### Selecting from films with (010) faces that contain germanium by ionisation energy

The question here is which of the 8 films with (010) faces that contain germanium comes to an ionisation energy of 4.48 eV, to within 0.06 eV. Calculations are done one candidate at a time, with LDA in SIESTA 5.4.2. Before these calculations, all geometries had been optimised using PBE.

The table below lists the band gap of each candidate, taken from earlier calculations.

| candidate | crystal structure | film | band gap (eV) |
|---|---|---|---|
| Si2Ge2SnC(010) | Cm | 7.4 Å | 0.26 |
| Ge2SiN4(010) | P2_1/m | 6.1 Å | 1.26 |
| K2Au2GeSe4(010) | Fddd | 14.0 Å | 1.33 |
| Si5Ge(010) | Imm2 | 11.7 Å, H-capped | 0.90 |
| Si7Ge(010) | Cmm2 | 4.7 Å, H-capped | 1.03 |
| Si3Ge(010) | Imm2 | 19.3 Å, H-capped | 0.37 |
| Si2GeN4(010) | P2_1/m | 6.0 Å | 1.46 |
| GeSn(010) | P2_1/m | 6.6 Å, H-capped | 0.84 |

The choice was guided by earlier results for films with (010) faces that contain germanium: where the band gap is larger, the ionisation energy is mostly higher as well.

1. First candidate: Si5Ge(010), 4.68 eV.
2. With the result too high, the next choice is GeSn(010), which has a smaller band gap (0.84 eV). The calculation gives 4.69 eV.
3. Contrary to the rule of thumb, GeSn(010) ended up further from the target. Evidently band gap is not all that counts. The search goes on. As the result exceeds the target, the next candidate has a smaller band gap. Si3Ge(010) (0.37 eV) yields 4.47 eV.

This crystal is therefore the one sought, and the search ends here.